One candidate at a time, PBE calculations in VASP 6.6.1 give the change in volume per atom of 14 platinum-doped crystals, with the aim of reaching 2.194 % within 0.090 %.

Values of the distance to the site's neighbours for all candidates come from earlier calculations and are shown here.

| candidate | crystal structure | defect | mean distance to neighbours (Å) |
|---|---|---|---|
| Mn2BiSbO6 | R3 | Pt-doped, cell of 30 atoms | 2.0638 |
| CaRh2 | cubic Laves | Pt-doped, cell of 24 atoms | 2.7007 |
| HfIr3 | Cu3Au type | Pt-doped, cell of 32 atoms | 2.8154 |
| NiRuSi4 | Cmmm | Pt-doped, +3% biaxial strain in the (110) plane, cell of 24 atoms | 2.5259 |
| Li2TaNbO6 | R3 | Pt-doped, cell of 40 atoms | 2.3023 |
| ScAuGe | P6_3mc | Pt-doped, cell of 36 atoms | 2.6760 |
| Pd | fcc | Pt-doped, cell of 27 atoms | 2.7859 |
| Li2HfWO6 | R3 | Pt-doped, cell of 40 atoms | 2.1760 |
| Cu | fcc | Pt-doped, cell of 27 atoms | 2.6107 |
| Co | fcc | Pt-doped, cell of 27 atoms | 2.5531 |
| CoNi3Si8 | Pm-3m | Pt-doped, cell of 24 atoms | 2.4611 |
| NiRu | R-3m | Pt-doped, cell of 32 atoms | 2.6546 |
| LaPd2As2 | I4/mmm | Pt-doped, cell of 25 atoms | 2.5581 |
| Fe | I4/mmm | Pt-doped, cell of 32 atoms | 2.5554 |

Since earlier results for platinum-doped crystals show that those with a larger distance to the site's neighbours mostly have a smaller change in volume per atom, the distance to the site's neighbours of each candidate offered a guide to where its change in volume per atom would lie.

For the first candidate, Pt-doped CaRh2, the calculated change in volume per atom is 0.315 %.

The result is too low. Turning to a smaller distance to the site's neighbours, the next candidate is Pt-doped Li2TaNbO6 (2.3023 Å), which gives 2.247 %.

The crystal therefore meets the condition, and no further candidates need to be checked.